Films that contain silicon screened by ionisation energy

Here the question is which of 12 films that contain silicon reaches an ionisation energy of 4.4 eV, give or take 0.1 eV. The ionisation energy is computed for one candidate at a time, with PBE in GPAW. From earlier calculations we already know the band gap of every candidate, as the following table shows.

\begin{tabular}{lrrr}
\hline
candidate & crystal structure & film & band gap (eV) \\
\hline
SiCO4(010) & – & 8 Å, O at the surface & 5.6 \\
Si2CN4(100) & Aea2 & 8.3 Å & 3.6 \\
SiGe2Pb3(11-20) & P3m1 & 4.5 Å & 0.4 \\
Si2GeC(11-20) & P3m1 & 7.1 Å & 0.4 \\
Si5Ge(100) & I-4m2 & 5.9 Å, H-capped & 1.5 \\
SiS2(110) & I-42d & 11.4 Å & 2.5 \\
Si4F(111) & – & 13 Å, H-capped, F at the surface & 0.8 \\
Si2Sn3O10(001) & – & 8 Å, Si at the surface & 0.4 \\
Si3Ge(001) & P2/m & 13.5 Å, H-capped & 0.7 \\
Si2Sn(110) & Imma & 7.7 Å, H-capped & 1.5 \\
Si6GeC(010) & Cm & 3.7 Å & 0.7 \\
ZnSiN2(010) & Pna2\_1 & 6.3 Å & 2.3 \\
\hline
\end{tabular}

For films that contain silicon, earlier results suggest that the ionisation energy is mostly higher where the band gap is larger. We use this as a guide.

We start with Si4F(111), which gives 6.6 eV. This is too high, so we move to a crystal with a smaller band gap: SiGe2Pb3(11-20), with 0.4 eV. It gives 4.4 eV. The result is within the tolerance, so this is the crystal we were looking for.